For LiZnN (half-Heusler), we want the pressure that gives a band gap of 1.415 eV within 0.020 eV. Calculations with LDA in SIESTA 5.4.2 settle this. Runs are possible only at the following settings: 0, 5, 10 and 15 GPa.

At 0 GPa, the first result is 0.977 eV. Since the first run already used a setting at the edge of the range and gave too low a value, only one direction is left. The run with 5 GPa gives 1.135 eV. A straight line through the last two runs reaches the target at about 13.9 GPa. The nearest available setting is 15 GPa, which gives 1.402 eV. This is within the tolerance, so the search ends here.